The aim is to find the pressure at which the volume per atom of YVSe2O2 (P-4m2) comes to 17.92 Å³, within 0.10 Å³. Calculations with PBE in GPAW are used for this. The available settings are limited to 0, 1.5, 3 and 6 GPa, and no runs can be made at other values.

The first run, at 0 GPa, gives 20.43 Å³. As pressure lowers the volume per atom, and the present result is too high, the setting 3 GPa lies on the appropriate side. Its run gives 18.85 Å³. A straight line through the last two runs reaches the target at about 4.8 GPa. The nearest setting available is 6 GPa, which gives 17.94 Å³. Since this is within the tolerance, the search is closed, having taken three runs in total.